# Finding the share of Si replaced by P at which Si8GeC7 (Pm) reaches a given lattice parameter b

The question was which share of Si replaced by P gave Si8GeC7 (Pm) a lattice parameter b of 3.1535 Å, within 0.0006 Å. It was answered with calculations using PBE in the unnamed plane-wave code. Only the settings 0, 3.12, 6.25 and 12.5 % were available for the runs.

The first run, at 12.5 %, gave 3.1998 Å. A value that was too high came from the first run, which had used the setting at the end of the range. The search therefore continued with 6.25 % on the only side left, and this run gave 3.1534 Å. This met the tolerance, and no further runs were needed. In total, two runs were made. Interpolated between the runs, the setting for exactly 3.1535 Å was about 6.26 %.